Which of 10 films that contain cadmium has an ionisation energy of 5.95 eV, within 0.05 eV? The ionisation energy is calculated for one candidate at a time with LDA in the unnamed code. The mean nearest-neighbour distance of each candidate is known from earlier calculations and is listed below.

| candidate | crystal structure | film | mean nearest-neighbour distance (Å) |
|---|---|---|---|
| CdPbTe2(11-20) | R-3m | 8.7 Å | 2.836 |
| Mg2CdHg2Te3S2(010) | Cm | 4.4 Å | 2.529 |
| ScInCdO4(11-20) | R3m | 3.4 Å | 2.020 |
| Cd2HgSeS2(010) | Cm | 8.3 Å | 2.466 |
| Be2Cd2HgTe5(11-20) | R3m | 6.4 Å | 2.555 |
| MgCdS2(11-20) | P3m1 | 4.0 Å | 2.368 |
| ZnCdTeSe(11-20) | R3m | 10.5 Å | 2.503 |
| CdO(10-10) | wurtzite | 9.3 Å | 2.097 |
| ZnCdSe2(11-20) | P3m1 | 8.1 Å | 2.421 |
| CdSnTe2(11-20) | R-3m | 4.3 Å | 2.788 |

For films that contain cadmium, earlier calculations indicate that the ionisation energy is mostly lower where the mean nearest-neighbour distance is larger. The selection of candidates follows this trend.

The search begins with CdSnTe2(11-20), which gives 5.05 eV.

The result falls short of the target. The next candidate is therefore MgCdS2(11-20), whose mean nearest-neighbour distance is smaller at 2.368 Å, and it yields 6.62 eV.

Linear estimation from the last two results points to a mean nearest-neighbour distance near 2.547 Å. Be2Cd2HgTe5(11-20), whose mean nearest-neighbour distance is 2.555 Å, is the closest left, and it gives 5.44 eV.

From the last two results, a linear estimate suggests a mean nearest-neighbour distance of about 2.474 Å. The remaining candidate nearest to this is Cd2HgSeS2(010) (2.466 Å), giving 5.89 eV.

Drawing a straight line through the two latest results gives a mean nearest-neighbour distance of roughly 2.454 Å. ZnCdSe2(11-20), with 2.421 Å, is nearest among those remaining and returns 5.98 eV.

The crystal sought is ZnCdSe2(11-20): its value of 5.98 eV meets the target of 5.95 eV, reached after five runs.